# Crystals that contain gallium: a search by band gap

In this exercise I search 9 crystals that contain gallium for a band gap of 3.0 eV, within 0.1 eV, calculating one candidate at a time with rSCAN in GPAW 26.7.0. The crystal structures come from an earlier relaxation with PBEsol. The mean atomic mass of each candidate is already known and listed below.

| candidate | structure | mean atomic mass (u) |
|---|---|---|
| LaGaIn | P-6m2 | 107.8 |
| Ga2AsP | Pmn2_1 | 61.3 |
| GaIn3P4 | P-43m | 67.3 |
| Sr2NbGaO6 | Fm-3m | 43.4 |
| GaInAsN | P3m1 | 68.4 |
| AlGaInP3 | Cm | 50.7 |
| Ga3AlN4 | P3m1 | 36.5 |
| LaGaCd | P-6m2 | 107.0 |
| AlGa2P3 | I-4m2 | 43.2 |

To pick candidates, I rely on what earlier results show for crystals that contain gallium: those with a higher mean atomic mass mostly have a smaller band gap.

The first candidate is LaGaCd, and its band gap comes out as 0.0 eV. The result is below the target. I therefore choose AlGaInP3, with a lower mean atomic mass of 50.7 u, and get 1.8 eV. This is too low, so I take a crystal with a lower mean atomic mass next: Ga3AlN4, whose mean atomic mass is 36.5 u. It gives 3.0 eV. This is the crystal I was after, which ends the search.